Calculations with HSE06 in VASP, one candidate at a time, look for an electron affinity of 2.5 eV within 0.1 eV among 9 films with (11-20) faces. Crystal structures relaxed with PBE before these calculations.

Known band gaps of the candidates, taken from earlier calculations, are listed below.

```
candidate       crystal structure              film  band gap (eV)
CsRbICl(11-20)                R3m             7.7 Å          4.267
Ca2HN(11-20)                P-3m1             5.3 Å          1.218
In3SbP2(11-20)               P3m1             4.4 Å          2.196
AlGaPN(11-20)                P3m1             7.1 Å          1.945
Sn2SbCl(11-20)               R-3m             4.5 Å          0.945
In2BiSb(11-20)                R3m             7.2 Å          0.660
AlInAsP(11-20)                R3m            10.3 Å          1.516
SiGe3(11-20)                 P3m1  10.0 Å, H-capped          1.763
AlN(11-20)               P6_3/mmc             6.6 Å          3.082
```

Earlier results for films with (11-20) faces show that a larger band gap mostly goes with a smaller electron affinity. This guides the choice of candidates.

CsRbICl(11-20) first. Its electron affinity comes out as 1.5 eV. Below the target, so a smaller band gap is tried next. AlN(11-20), at 3.082 eV, gives 2.5 eV. Match found after two runs: this crystal meets 2.5 eV within tolerance.